To find the pressure at which Au (fcc) has a product of resistivity and mean free path of 7.983 ×10⁻¹⁶ Ω m² (within 0.020 ×10⁻¹⁶ Ω m²), calculations were run with PBEsol using VASP. The settings covered by the runs are 0, 4, 8, 12 and 16 GPa. No other settings can be checked with this data.

The first run, at 0 GPa, gives 8.354 ×10⁻¹⁶ Ω m². The search started at one end of the available settings. That first value is too high, so the remaining candidates all lie on one side, and 4 GPa comes next. Its result is 8.244 ×10⁻¹⁶ Ω m².

Drawing a straight line through the last two results puts the target near 13.5 GPa. The closest setting that can be used is 12 GPa, and it gives 8.058 ×10⁻¹⁶ Ω m². From a straight line through the last two points, the target lies at about 15.2 GPa. The run at 16 GPa, which is closest to that, gives 7.971 ×10⁻¹⁶ Ω m². The result is within the tolerance, so the search stops here.